At which pressure does the minimum direct gap of MgCdSn2O4 (Pm) come to 1.246 eV, within 0.009 eV? We answer this with r2SCAN+D3(BJ) calculations in VASP. The structures come from a prior relaxation with PBE+D3(BJ). Runs are available at 0, 4, 8 and 12 GPa and at no other setting.

Our first run uses 0 GPa and returns 1.359 eV.

With the first run at an end setting already too high, the search continues in the one direction left open. It tries 8 GPa and obtains 1.245 eV.

That meets the target of 1.246 eV within the tolerance, and the search stops after two runs.

Interpolation between the calculated points gives about 7.93 GPa for exactly 1.246 eV.